The question is which of 8 crystals of space group F-43m that contain platinum has a density of states near the Fermi level of 0.300 states/eV per atom, within 0.020 states/eV per atom. The density of states near the Fermi level is calculated with PBEsol in CP2K 2026.2, one candidate at a time.

The table below gives the known mean atomic mass of each candidate.

| candidate | mean atomic mass (u) |
|---|---|
| Li2CdPt | 80.34 |
| TiAlPt4 | 142.53 |
| Li2GaPt | 69.67 |
| LiMgPtSn | 86.26 |
| LiPtRhBi | 128.48 |
| LiCdPtSn | 108.28 |
| MnNiPtGe | 95.34 |
| MnGaNiPt | 94.61 |

A rule of thumb from earlier work on crystals of space group F-43m that contain platinum: where the mean atomic mass is higher, the density of states near the Fermi level is mostly higher. This guides the choice here.

I started with LiPtRhBi, which gives 0.946 states/eV per atom. The result is above the target, so I moved to a crystal with a lower mean atomic mass, namely Li2CdPt (80.34 u). That gives 0.300 states/eV per atom. So this crystal is the one, found after two runs.